The aim is to find the strain along [100] under uniaxial stress at which GaS (Pnnm) has an electronic permittivity of 7.48 (within 0.01), using PBEsol calculations carried out with the unnamed plane-wave code. Runs are restricted to -1, 0, +1 and +2 %.

Starting at +1 %, the calculation yields 7.33.

This is below the target, and since a single run does not show which direction to take, a second run follows at 0 %, giving 7.40.

A straight line through the last two runs reaches the target at about −1.1 %. The nearest available setting is −1 %, which gives 7.48.

The result meets the target of 7.48 within the tolerance, which ends the search.